Search over pressure for a target band gap of K2Se (antifluorite)

Runs with r2SCAN in GPAW 26.7.0 were carried out on K2Se (antifluorite) to find the pressure that gives a band gap of 2.679 eV, within 0.020 eV. Relaxation of the crystal structures was carried out earlier with PBEsol. Only the settings 0, 1, 2 and 4 GPa are available for the runs.

A first run was made at 0 GPa, giving 2.633 eV. Since the first run, at an extreme setting, gave a value that was too low, the settings on one side only are left. The next run is made with 2 GPa, giving 2.838 eV.

As the target is enclosed by the runs at 0 GPa and 2 GPa, the setting 1 GPa between them was chosen. It gave 2.745 eV. With 0 GPa, the closest result of 2.633 eV is obtained, but it is not within the tolerance. The target of 2.679 eV is enclosed by the results for the neighbouring settings 0 GPa and 1 GPa. If a straight line is drawn between these two results, the target is reached at about 0.4 GPa.